Picking a crystal from crystals of space group P2_1/m that contain sulfur by its formation energy

Calculations with PBEsol in the unnamed plane-wave code, one candidate at a time, are used to find which of 13 crystals of space group P2_1/m that contain sulfur has a formation energy of -0.42 eV/atom, allowing 0.08 eV/atom. Each candidate's mean nearest-neighbour distance has been calculated before, and those values are collected below.

| candidate | mean nearest-neighbour distance (Å) |
|---|---|
| GeSO3 | 1.6486 |
| HfTiS4 | 2.4663 |
| BaSO3 | 1.7868 |
| CdSO3 | 1.6894 |
| In3BiS6 | 2.5525 |
| Bi4SeS5 | 2.6879 |
| HfSnS4 | 2.5615 |
| In6S7 | 2.5996 |
| Ga6S7 | 2.4031 |
| PbSO3 | 1.7506 |
| InBiS2 | 2.6325 |
| SrSO3 | 1.7530 |
| In2TeS | 2.7504 |

Among crystals of space group P2_1/m that contain sulfur, the mean nearest-neighbour distance and the formation energy tend to rise together in earlier results, so a larger mean nearest-neighbour distance points to a higher formation energy. This helps decide where to look.

1. First in line is GeSO3, with a calculated formation energy of -1.15 eV/atom.
2. The result falls short, which calls for a crystal with a larger mean nearest-neighbour distance. The choice falls on Ga6S7, at 2.4031 Å, and the calculation gives -0.56 eV/atom.
3. A straight line through the last two results puts the target at a mean nearest-neighbour distance of about 2.5821 Å. Of the crystals left, In6S7 comes closest with 2.5996 Å, and it gives -0.56 eV/atom.
4. Being too low, the result points towards a larger mean nearest-neighbour distance, so Bi4SeS5 is tried next. Its mean nearest-neighbour distance is 2.6879 Å, and it yields -0.40 eV/atom.

The result sits close enough to the target to settle the matter, and the search ends with this crystal after four runs.